**Searching films that contain sulfur for a crystal with the wanted electron affinity**

The task is to find, among 10 films that contain sulfur, one whose electron affinity is 2.2 eV, within 0.1 eV. I calculate candidates one by one with HSE06@PBE in GPAW. I relaxed the crystal structures beforehand with PBEsol, a different method from the one behind these values. Here is the band gap for each candidate, as known from earlier calculations.

```
candidate,crystal structure,film,band gap (eV)
KBiS2(11-20),R-3m,8.2 Å,2.7
Ge3Sn3Te3SeS2(010),Cm,12.4 Å,1.1
Li2S(110),antifluorite,16.0 Å,4.4
Pb2TeS(010),C2/m,17.6 Å,1.2
AgBi2S3Cl(010),P2_1/m,7.9 Å,1.9
ZnCd2SeS2(010),Imm2,18.2 Å,2.3
Sn2TeS(010),Cm,4.3 Å,1.6
RbInS2(110),I-42d,5.2 Å,3.7
Be2CdHgS4(11-20),P3m1,9.3 Å,2.6
Pb3TeSeS(100),I4mm,8.7 Å,1.2
```

For films that contain sulfur, earlier results show the electron affinity mostly falling as the band gap rises. I use this to pick the next candidate. First comes Ge3Sn3Te3SeS2(010). Its electron affinity is 3.8 eV. Too high, so I move to a larger band gap. KBiS2(11-20) has 2.7 eV and comes out at 2.2 eV. That is within the tolerance, so this is the crystal the search was for.